At which thickness of a film with (001) faces does WSiGe (Cmcm) have a surface energy of 1.886 J/m²? A deviation of up to 0.005 J/m² is accepted. The search uses PBE calculations run in GPAW 26.7.0. Only the settings 4.6, 7, 9.3 and 11.6 Å are available for runs.

A first run at 11.6 Å gives 1.912 J/m². Run 1 used the outermost setting. The value was above the target. Settings past this end do not exist. The search therefore continues inward with 9.3 Å. This run gives 1.883 J/m². The target of 1.886 J/m² is met within the tolerance. The search stops here.